Objective: the biaxial strain in the (010) plane at which ZnAl6SiN8 (Pm) has a minimum direct gap of 3.83 eV, to within 0.02 eV. Method: PBE as implemented in the unnamed plane-wave code. Calculations are available only at the following settings: -1.5, -0.75, 0, +0.75 and +1.5 %.

Starting at +1.5 %, the calculation returns 3.51 eV. An extreme setting was tried first. Its result was too low, which leaves only the settings on one side of it. Of these, +0.75 % is run next and gives 3.65 eV. Taking the last two results as linear gives about -0.21 % for the target. The nearest available setting is 0 %, with 3.78 eV. The last step moved toward the target but not far enough. The next run, at -1.5 %, gives 3.89 eV. The linear estimate is -0.68 %. The nearest setting, -0.75 %, is calculated next and gives 3.84 eV. Result: -0.75 %, giving 3.84 eV (target 3.83 eV). Total: five runs.